Using the unnamed code and r2SCAN+D3(BJ), we look for the biaxial strain in the (0001) plane at which the calculated band gap of GaIn3Se3S (P3m1) equals 0.78 eV, allowing a deviation of 0.04 eV. You are limited to the settings -2, -1, 0, +1 and +2 %, and no runs can be made at values in between.

We begin with a run at 0 %, which gives 0.96 eV. Because the result is too high and a single run says nothing about the direction, we add a run at +1 %. The result is 0.78 eV. Since the value now falls within the tolerance, no further runs are needed, and the search finishes after two runs.